A transverse speed of sound of 3.91 km/s, within 0.09 km/s, is looked for among 9 crystals of three elements. Candidates are calculated singly with MACE-MPA-0 in MACE. Values of volume per atom, known for each candidate from previous calculations, are summarised in the following table.

```
candidate         structure  volume per atom (Å³)
LiZnGe               P6_3mc                  16.7
Al4NiRu                R-3m                  16.2
GaInSb2                C222                  26.1
Cd2SnO4                Pbam                  13.2
AlNO4                P3_221                  10.3
Na4PbO3                  Cc                  18.0
VMo2N3                P-6m2                   9.6
BaTaO3     cubic perovskite                  14.1
Li4GeO4                 P-1                  10.3
```

The candidates were chosen with the help of a trend seen in earlier results for crystals of three elements: where the volume per atom is larger, the transverse speed of sound is mostly lower.

A first calculation for LiZnGe yields 1.87 km/s.

Too low a value is found, so the search moves to a smaller volume per atom. For VMo2N3, with 9.6 Å³, 4.56 km/s is obtained.

The result is above the target. Cd2SnO4, whose volume per atom is larger (13.2 Å³), is calculated next, and 2.45 km/s is obtained.

With the result below the target, AlNO4 is calculated next, as its volume per atom of 10.3 Å³ is smaller. This yields 3.93 km/s.

The target of 3.91 km/s is met within the tolerance, so this crystal is the one that was looked for.